Among 8 crystals of space group I4/mmm, which one has a Young's modulus of 832.5 GPa, to within 7.0 GPa? Candidates are calculated one after the other with MACE-MPA-0+D3(BJ) in MACE.

Values of the mean nearest-neighbour distance from earlier calculations are available for each candidate and are shown in the table below.

| candidate | mean nearest-neighbour distance (Å) |
|---|---|
| BaLi2Ta2O7 | 2.06 |
| La2ZnO4 | 2.14 |
| C | 1.52 |
| Ba3Lu2O6 | 2.27 |
| Ba4ZrTiSn2O12 | 2.22 |
| Na4BrCl3 | 2.80 |
| Ba3Pb2O7 | 2.31 |
| Li2PdH4 | 1.80 |

For crystals of space group I4/mmm, previous results indicate that the Young's modulus is mostly lower where the mean nearest-neighbour distance is larger. The next candidate is chosen on this basis. The search begins with Ba3Pb2O7. Its Young's modulus is calculated to be 115.5 GPa. This is too low, so a crystal with a smaller mean nearest-neighbour distance is chosen next: C, with a mean nearest-neighbour distance of 1.52 Å. It gives 834.1 GPa. This crystal meets the criterion, and no further candidates need to be examined.